Tuning the Young's modulus of BaSe (rock salt) through the pressure

The question here is at which pressure the Young's modulus of BaSe (rock salt) reaches 64.9 GPa, within 0.6 GPa, and we answer it with PBEsol calculations in Quantum ESPRESSO. We're limited here, because the only settings available for a run are 0, 1.5, 3 and 6 GPa.

Our opening run at 0 GPa yields 57.6 GPa. An extreme setting was tried first, and its value is too low. The search therefore moves to the remaining side, starting with 1.5 GPa, which yields 61.7 GPa.

The linear estimate from the last two runs is about 2.7 GPa. We take 3 GPa, as close as we can get, which gives 65.1 GPa. That is within the tolerance of the target, so the search stops here.